Finding the thickness of a hydrogen-capped film with (11-20) faces at which Si2GeSn (R3m) has the desired band gap

Calculations with PBE, run in VASP, are used to find the thickness of a hydrogen-capped film with (11-20) faces that gives Si2GeSn (R3m) a band gap of 1.1 eV within 0.1 eV. Structural relaxation had been carried out earlier with PBEsol, not with the method of these calculations. The available settings are limited to 4.1, 6.1, 8.1 and 10.2 Å, and no runs can be made at other values.

The first run, at 10.2 Å, gives 0.9 eV. Since the first run was made at an extreme setting and returned a value that was too low, the search can continue in one direction only. The next run used 6.1 Å and gave 1.4 eV. The runs at 6.1 Å and 10.2 Å lie on either side of the target. The next run, at 8.1 Å, gives 1.1 eV. This value meets the tolerance, and no further runs are needed.

The runs described above are tabulated here in chronological order.

\begin{tabular}{lr}
\hline
thickness (Å) & band gap (eV) \\
\hline
10.2 & 0.9 \\
6.1 & 1.4 \\
8.1 & 1.1 \\
\hline
\end{tabular}